Which of 13 crystals of three elements has a band gap on the k-point mesh of 0.64 eV, within 0.10 eV? To answer this, we calculate the band gap on the k-point mesh with PBE+U in VASP, one candidate at a time. Gaps under 0.1 eV are given as zero.

Each candidate's formation energy has been calculated before, and the values are summarised below.

| candidate | structure | formation energy (eV/atom) |
|---|---|---|
| FeSb2F12 | I-42d | −2.64 |
| Co11CuO16 | P2/m | −1.34 |
| La2Cr2O7 | Cc | −2.88 |
| CoAg6O4 | P6_3mc | −0.34 |
| Mn2BO4 | P2_1/c | −2.36 |
| BeFe2O4 | Pnma | −2.10 |
| KMn3F7 | Imma | −2.95 |
| SrGd2O4 | Pnma | −3.63 |
| MnTe2O6 | P2_1/c | −1.62 |
| VNiF5 | C2/c | −2.79 |
| NiAgF4 | P2_1/c | −1.87 |
| Eu6Zn15Os8 | Fm-3m | 0.09 |
| Eu2Pd5Ge4 | Cmce | −0.68 |

Among crystals of three elements, earlier results show a general pattern: where the formation energy is higher, the band gap on the k-point mesh is mostly smaller. This helps guide the search.

We begin with CoAg6O4. Its band gap on the k-point mesh comes out as 0.00 eV. Below the target: a lower formation energy is needed, and Eu2Pd5Ge4, at −0.68 eV/atom, gives 0.00 eV. That is too low, so the next candidate should have a lower formation energy: Co11CuO16, at −1.34 eV/atom. It gives 0.00 eV. As the value falls short of the target, a crystal with a lower formation energy is chosen next. This is NiAgF4, at −1.87 eV/atom, and the result is 0.13 eV. As the value falls short of the target, a crystal with a lower formation energy is chosen next. This is Mn2BO4, at −2.36 eV/atom, and the result is 0.63 eV. This crystal therefore meets the target, and the search stops after five runs.